# Screening crystals of space group Pm for a target effective electron mass

To find an effective electron mass of 0.506 mₑ within 0.040 mₑ among 15 crystals of space group Pm, candidates are calculated one at a time with PBEsol in VASP. Earlier calculations give the following values of band gap for the candidates.

| candidate | band gap (eV) |
|---|---|
| AlIn2As2P | 0.40 |
| BaSr2PbHF7 | 3.82 |
| Cd2Ag4GeSnS8 | 0.36 |
| ZnCd2HgTe4 | 0.32 |
| Cd10Te8SeS | 0.32 |
| Mg2Cd2TeSeS2 | 0.85 |
| Rb4ZnHgCl8 | 3.08 |
| Y3Sc2InN6 | 0.50 |
| Li6AsPO8 | 4.57 |
| AgAu3Hg4Te4I4 | 0.43 |
| MgZnCd2S4 | 1.64 |
| MgHgSe2 | 0.43 |
| Mg3HgSe4 | 1.15 |
| Rb2TaNbO6 | 2.04 |
| Ca2TeSeO6 | 1.86 |

Previous results for crystals of space group Pm link a larger band gap mostly to a larger effective electron mass, and the choice is based on this.

1. The first candidate, MgHgSe2, gives 0.073 mₑ.
2. The value falls short of the target, so MgZnCd2S4, with a larger band gap of 1.64 eV, comes next and gives 0.170 mₑ.
3. A larger band gap should raise the result, so Rb4ZnHgCl8 (3.08 eV) is calculated next, giving 0.761 mₑ.
4. From the last two results, a straight line suggests a band gap of about 2.46 eV. Rb2TaNbO6, with 2.04 eV, is nearest among the rest and gives 0.533 mₑ.

It is thus the crystal sought, identified after four runs.